Among 10 crystals that contain indium, the aim is to find one whose minimum direct gap is 0.380 eV, within 0.020 eV. Each candidate is calculated in turn with LDA using FLEUR MaX-R8.1. The calculations start from structures that had already been relaxed with PBE+D3(BJ).

The table below gives the mean atomic mass of every candidate, which is known in advance.

| candidate | mean atomic mass (u) |
|---|---|
| GaInSe2 (R3m) | 86 |
| GaInSe2 (Pm) | 86 |
| NaInCl4 (P3m1) | 47 |
| GaInS2 (P-3m1) | 62 |
| Ga3InSe2S2 (P3m1) | 68 |
| InP (R-3m) | 73 |
| InBiSe3 (C2/m) | 112 |
| InBi3Se3S3 (R3m) | 107 |
| InBiTeSe2 (R3m) | 122 |
| GaInSeS (P-6m2) | 74 |

Among crystals that contain indium, a higher mean atomic mass has mostly gone with a smaller minimum direct gap in earlier results, and the search uses this as a guide.

The search starts with GaInS2, whose minimum direct gap comes out as 0.770 eV. Too high, so InBiSe3 is tried next, with a higher mean atomic mass of 112 u. Its result is 0.392 eV. That matches the target of 0.380 eV, and the search stops with this crystal.